Among 17 crystals that contain tantalum, one with a density of 13.216 g/cm³, within 0.400 g/cm³, is sought. Calculations with optPBE-vdW in VASP are run one candidate at a time.

The mean atomic mass is known for all candidates. It is listed below.

```
candidate,structure,mean atomic mass (u)
TaNb3S8,R3m,59.68
Ta3VN2,P3m1,103.63
HfTaN2,P6_3/mmc,96.86
TaW,Fd-3m,182.39
KLiTa2O6,Fm-3m,50.39
Ti2TaSi4Ge2,C222,59.36
TaNbBi2O8,P2,68.32
Ta3NbS8,R3m,74.35
TiTa3N2,P3m1,103.12
TaNbS4,Pm,67.02
TiTa2AlC2,P6_3/mmc,76.80
TaBiO4,P2/c,75.65
TaS2,R3m,81.69
TaSi2,Fddd,79.04
Ta3MoN2,P3m1,111.14
Ta2N,P-31m,125.30
LiTaO3,cubic perovskite,47.18
```

We choose candidates using a trend in earlier results for crystals that contain tantalum. In these, the density is mostly higher when the mean atomic mass is higher. For Ta3MoN2, the first candidate, the calculated density is 13.781 g/cm³. The result is above the target. The next choice is Ta3VN2, with a lower mean atomic mass of 103.63 u. It gives 13.266 g/cm³. This crystal meets the target. The search took two runs.